Looking through crystals that contain sulfur for a given band gap

So here's the problem: of 14 crystals that contain sulfur, which one has a band gap of 1.13 eV, to within 0.10 eV? We'll compute the band gap one candidate at a time, with mBJ in VASP 6.6.1. One thing to keep in mind: the structures were relaxed beforehand with a different method, r2SCAN.

For each candidate the mean atomic mass is already available, as listed below.

| candidate | mean atomic mass (u) |
|---|---|
| In2TeS (Fmmm) | 97 |
| CdPbS2 (P3m1) | 96 |
| Hg5Se2S3 (Cm) | 126 |
| Zn5Se4S (R3m) | 67 |
| SrMoS4 (I4_1/a) | 52 |
| Ga4TeSeS2 (Fmm2) | 69 |
| Pb5Se4S (Immm) | 138 |
| Cd2Hg2SeS3 (P3m1) | 100 |
| MgZnCd2S4 (P3m1) | 55 |
| AgHgAsS3 (Cc) | 80 |
| Mg4Ga2Ag2Se3S5 (P1) | 53 |
| CdCS3 (R-3c) | 44 |
| Zn2CdSeS2 (I-4m2) | 64 |
| Zn3CdHg2Se3S3 (Cm) | 87 |

Earlier results for crystals that contain sulfur show that those with a higher mean atomic mass mostly have a smaller band gap. That gives us a way to choose the next candidate. For the first run we take AgHgAsS3 and get 1.78 eV. Since that's too high, we look for a higher mean atomic mass. For Cd2Hg2SeS3 the mean atomic mass is 100 u, and the result is 1.19 eV. So this crystal is the match, and the search ends after two runs.